Which of these 12 crystals of space group R3 has a band gap of 2.32 eV, within 0.10 eV? I answered this with PBE calculations in VASP 6.6.1, one candidate after another.

For reference, here is the formation energy of every candidate from earlier calculations.

| candidate | formation energy (eV/atom) |
|---|---|
| Li5AuCl6 | -1.53 |
| Mn2BiSbO6 | -1.43 |
| YScAlBiO6 | -2.71 |
| Zr6PC2N | -0.93 |
| Pd4SeS7 | -0.20 |
| MgZn3Cd2O6 | -1.47 |
| Sc3Al2Ga2InO12 | -2.68 |
| Sc2GaInS6 | -1.15 |
| Mg2SiSnO6 | -2.37 |
| LaSc3O6 | -3.49 |
| NaLiNbVS6 | -0.91 |
| ZrHfCd2O6 | -2.47 |

The choice is guided by earlier results for crystals of space group R3, where a higher formation energy has mostly come with a smaller band gap.

The first candidate is Sc2GaInS6, and its band gap comes out as 0.93 eV.

The result is too low. Next is ZrHfCd2O6, whose formation energy is lower at -2.47 eV/atom, and it gives 2.34 eV.

The result is close enough to 2.32 eV, which makes this the crystal I was after.